# Finding the biaxial strain in the (0001) plane that gives K2CdSe2O6 (R-3m) a target volume per atom

We look for the biaxial strain in the (0001) plane at which K2CdSe2O6 (R-3m) has a volume per atom of 17.000 Å³, within 0.020 Å³, and run PBE calculations in VASP to find it. Runs exist only at the following settings: -1, -0.5, 0, +0.5 and +1 %.

Starting at -1 %, the calculation gives 16.887 Å³. The current value is too low, and stretching a crystal usually gives it more volume. The search therefore continues with 0 %, where it finds 17.110 Å³. A linear estimate from the last two runs puts the target near -0.49 %. We run at -0.5 %, the closest setting available, and obtain 16.998 Å³. The result is close enough to the target, and no further run is needed.